Identifying a crystal with a specified effective electron mass among crystals that contain yttrium

We sought the crystal among 8 crystals that contain yttrium whose effective electron mass is 0.31 mₑ, within 0.01 mₑ. The effective electron mass was calculated for one candidate at a time with LDA (VWN) in FLEUR MaX-R8.1. The calculations used structures that had previously been relaxed with r2SCAN.

The table below lists the band gap of each candidate, taken from earlier calculations.

| candidate | structure | band gap (eV) |
|---|---|---|
| Y2ScInN4 | Cm | 0.9 |
| Y6ScInN8 | R-3m | 0.3 |
| YAlO3 | cubic perovskite | 2.8 |
| Na2LaYO4 | C2/m | 3.8 |
| YScGaN3 | Imm2 | 0.8 |
| LaYMgO4 | I4mm | 2.7 |
| Y2ScGaN4 | Cm | 0.7 |
| LaLuYScO6 | R3 | 3.8 |

In earlier results for crystals that contain yttrium, crystals whose band gap is larger mostly have a larger effective electron mass. We rely on this trend when selecting candidates. The first candidate was Y2ScInN4, with an effective electron mass of 0.37 mₑ. With the result above the target, we turned to Y6ScInN8, whose band gap of 0.3 eV is smaller. It yielded 0.27 mₑ. Drawing a straight line through the last two results gives a band gap of about 0.5 eV for the target. We chose Y2ScGaN4, at 0.7 eV, and obtained 0.31 mₑ. It is therefore the crystal that was looked for. The search required three runs.